A search of crystals with the cubic Laves structure for a given Young's modulus

Target: a Young's modulus of 168.62 GPa, within 5.00 GPa, among 10 crystals with the cubic Laves structure. Method: PET-OMat-S in UPET 0.3.1, one candidate per run.

For each candidate, the table lists the mean nearest-neighbour distance obtained in earlier calculations.

| candidate | mean nearest-neighbour distance (Å) |
|---|---|
| ScNi2 | 2.58 |
| CaPd2 | 2.89 |
| NaNi2 | 2.60 |
| CaPt2 | 2.88 |
| CaNi2 | 2.68 |
| ZrCd2 | 3.01 |
| TaZn2 | 2.66 |
| NaPt2 | 2.83 |
| Co2Mo | 2.47 |
| Au2Bi | 3.02 |

Among crystals with the cubic Laves structure, a larger mean nearest-neighbour distance has mostly gone together with a lower Young's modulus in earlier results. The search uses this as a guide. The first run is for Co2Mo and gives 310.22 GPa. Because the last result exceeds the target, NaPt2 is taken next for its larger mean nearest-neighbour distance of 2.83 Å. Its result is 144.49 GPa. Because the last result falls short of the target, CaNi2 is taken next for its smaller mean nearest-neighbour distance of 2.68 Å. Its result is 110.65 GPa. CaNi2 takes the value further from the target, not closer, which shows that the mean nearest-neighbour distance is only part of the picture. The search carries on. Since the value is too low, the next crystal should have a smaller mean nearest-neighbour distance. The choice is ScNi2, at 2.58 Å, and it yields 169.09 GPa. The deviation is within the tolerance. The crystal sought has therefore been found after four runs.